## The band gap of Y2Sc3InN6 (C2/m) as a function of the share of Sc replaced by Al

The target is a band gap of 0.5 eV for Y2Sc3InN6 (C2/m), with a tolerance of 0.1 eV. The setting to be varied is the share of Sc replaced by Al. All runs use vdW-DF-C09 in SIESTA. The structures used here come from an earlier relaxation with r2SCAN. Only the settings 0, 33.3, 66.7 and 100 % can be computed. Values between them are not available.

The first run, at 66.7 %, gives 1.0 eV. This is too high. One run does not show which way to go. A second run is therefore made at 33.3 %. It gives 0.8 eV. The direction was correct, yet the target was not reached. We continue to 0 %. The result is 0.5 eV. The result is close enough to 0.5 eV. The search is complete after three runs.